Which of 9 crystals that contain indium has an effective electron mass of 0.106 mₑ, within 0.010 mₑ? The effective electron mass is calculated for one candidate at a time with WC in GPAW. All calculations start from geometries previously relaxed with PBEsol.

Values of the minimum direct gap, known from earlier calculations, are listed for all candidates below.

```
candidate,minimum direct gap (eV)
Al2GaInN4 (P-42m),1.92
Al3InO6 (R3),3.73
Ba2InSbTe5 (Cmc2_1),0.79
ScInCu2O4 (C2/m),1.25
YInO3 (R32),2.78
ScInO3 (R32),3.08
AlInO3 (R32),2.79
LiIn2AgSe4 (I-4),0.75
In5AsP4 (I-4),0.34
```

Among crystals that contain indium, a larger minimum direct gap has in earlier results mostly gone together with a larger effective electron mass. The search makes use of this tendency.

The search starts with In5AsP4, and the result is 0.028 mₑ. The last value being too low, Ba2InSbTe5 follows, with a larger minimum direct gap of 0.79 eV. It returns 0.153 mₑ. On a linear estimate from the last two results, a minimum direct gap of roughly 0.62 eV is required. The nearest remaining candidate is LiIn2AgSe4, at 0.75 eV, which yields 0.106 mₑ. This crystal therefore meets the requirement, and the search concludes after three runs.